Exercise: the biaxial strain in the (0001) plane that gives LiTa2AgO6 (R32) a chosen minimum direct gap

Exercise: at which biaxial strain in the (0001) plane does the minimum direct gap of LiTa2AgO6 (R32) reach 1.998 eV, within 0.004 eV? Calculations with PBEsol in SIESTA 5.4.2 answer this. Only the settings -1.5, 0, +1.5 and +3 % can be used for runs.

Run 1, at 0 %, gives 1.975 eV. One run below the target fixes no direction, so a second is made at -1.5 %, giving 1.946 eV. The last two runs, joined by a straight line, meet the target at about +1.2 %. At +1.5 %, the nearest setting, the result is 2.001 eV. This lies within the tolerance, so the search ends after three runs.